### Locating a crystal with a chosen density among crystals of space group R32

This protocol describes a search through 13 crystals of space group R32 for a density of 4.8 g/cm³, within 0.2 g/cm³. The candidates are calculated one by one with the unnamed code at the r2SCAN level. Each candidate is listed below with its mean atomic mass, which is known in advance.

```
candidate    mean atomic mass (u)
BaSc2HfO6                    50.2
CsBe2BO3F2                   27.5
LaScAl2O6                    33.4
AlInO3                       38.0
Sr3EuSi8                     53.3
Ba2SrPt3Sb3                 145.9
LiTa2CuO6                    52.8
ScAlO3                       24.0
LaLuAl2O6                    46.4
YScAl2O6                     28.4
TaW2N3                       98.4
GaInSe3                      84.3
LaYO3                        55.2
```

The choice is guided by earlier results for crystals of space group R32. In those, crystals with a higher mean atomic mass mostly show a higher density.

1. We begin with LaYO3. Result: 5.7 g/cm³.
2. Since we are above the target, we move to a lower mean atomic mass. LaLuAl2O6, at 46.4 u, gives 7.4 g/cm³.
3. LaLuAl2O6 does not follow the rule of thumb: its result lies further from the target. This shows that the mean atomic mass is not all that matters. The search continues. Since we are above the target, we move to a lower mean atomic mass. ScAlO3, at 24.0 u, gives 4.0 g/cm³.
4. Joining the two latest results by a straight line, we expect the target near a mean atomic mass of 29.3 u. We take YScAl2O6, whose mean atomic mass of 28.4 u is nearest, and obtain 4.8 g/cm³.

That meets the target of 4.8 g/cm³, so the search stops with this crystal.